For Li2LaIn (Heusler), I searched for the pressure that brings the lattice parameter a to 6.976 Å ± 0.005 Å. All runs used PBEsol in VASP. Calculations can be carried out at 0, 0.5, 1 and 2 GPa and at no other setting.

At 0 GPa, the first result was 7.029 Å. The last value was too high. Because pressure usually shortens the lattice parameters, I chose 1 GPa for the next run, and it gave 6.977 Å. The result lies within the tolerance of the target, so no further runs are needed.